## Which biaxial strain in the (110) plane brings YN (rock salt) to the desired density

For YN (rock salt), the aim was to find the biaxial strain in the (110) plane at which the density reaches 5.92 g/cm³, to within 0.02 g/cm³. The calculations were made with r2SCAN in VASP. The calculations can only be carried out at -1.6, -0.8, 0, +0.8 and +1.6 %, so the answer is limited to these settings.

I began at 0 %, which gave 5.82 g/cm³. It is known that stretching a crystal usually lowers its density. As the value was too low, the next run used -0.8 %, and the result was 5.89 g/cm³. This was a step in the right direction but not a sufficient one, so I went on to -1.6 %. It gave 5.97 g/cm³. No setting meets the requirement. The target of 5.92 g/cm³ lies between the results for -1.6 % and -0.8 %, which are neighbouring settings, but neither result is within the tolerance. The closer of the two is -0.8 %, with 5.89 g/cm³. A straight line between the two results reaches 5.92 g/cm³ at about -1.10 %.